A worked example: pressure and the effective hole mass of SrSnBr4 (P4/nmm)

The task is to find the pressure at which SrSnBr4 (P4/nmm) has an effective hole mass of 0.868 mₑ. A result within 0.009 mₑ counts. We use rVV10 in the unnamed code. Our choice is limited to 0, 1, 2, 3 and 4 GPa. Any other setting is outside what we can compute.

Run one, at 0 GPa, gives 1.038 mₑ. We started at the extreme setting. The value was too high. So we can only move in one direction, and 1 GPa comes next. It gives 0.974 mₑ. A linear estimate from the last two runs puts the target near 2.7 GPa. We take the closest setting we have, 3 GPa. The result is 0.891 mₑ. A linear estimate gives about 3.6 GPa. We pick 4 GPa, the closest available setting. The run gives 0.867 mₑ. That meets the tolerance. No further runs are needed.